## Effect of strain along [100] under uniaxial stress on the Fermi velocity of Ti2CN (P4/mmm), with a target value in view

Using PBEsol in VASP, I look for the strain along [100] under uniaxial stress at which Ti2CN (P4/mmm) reaches a Fermi velocity of 6.102 ×10⁵ m/s, within 0.005 ×10⁵ m/s. Available settings: -1, 0, +1 and +2 %. Calculations at other settings are not possible.

Starting at +2 %, I get 6.046 ×10⁵ m/s.

My first run used the setting at one end of the range, and its result came out too low. That leaves only settings on one side, so I ran 0 % next, which gives 6.104 ×10⁵ m/s.

This result lies within the tolerance of the target, and I stop after two runs.